### Setting biaxial strain in the (100) plane to reach a chosen volume per atom in AlW2Mo3 (Pm)

For AlW2Mo3 (Pm), the question is which biaxial strain in the (100) plane yields a volume per atom of 15.18 Å³, within 0.03 Å³. The answer is sought through PBEsol calculations performed with VASP 6.6.1. Only the settings -1, 0, +1 and +2 % are accessible to the calculations.

The first run, at +1 %, gives 15.53 Å³. At this stage the result is too high. It is known that stretching a crystal usually gives it more volume. The search therefore moves to -1 %, where the value is 15.17 Å³. The value is sufficiently close to the target of 15.18 Å³, and the search is complete after two runs. An interpolation between the runs places the exact value of 15.18 Å³ at approximately -0.94 %.